## Setting the volume per atom of Y3ScCu4 (Im-3m) through the biaxial strain in the (111) plane

Take Y3ScCu4 (Im-3m). We change its biaxial strain in the (111) plane until the volume per atom is 19.603 Å³, within 0.020 Å³. The calculations are r2SCAN, done in the unnamed plane-wave code. Nothing between the listed points is computed. The available settings are -1, -0.5, 0, +0.5 and +1 %.

First try: 0 %. That gives 19.823 Å³.

The value came out too high. What we know is that stretching a crystal usually gives it more volume. So -1 % is the sensible next step. It gives 19.591 Å³.

This is close enough. The run at -1 % gives 19.591 Å³. The search needed two runs.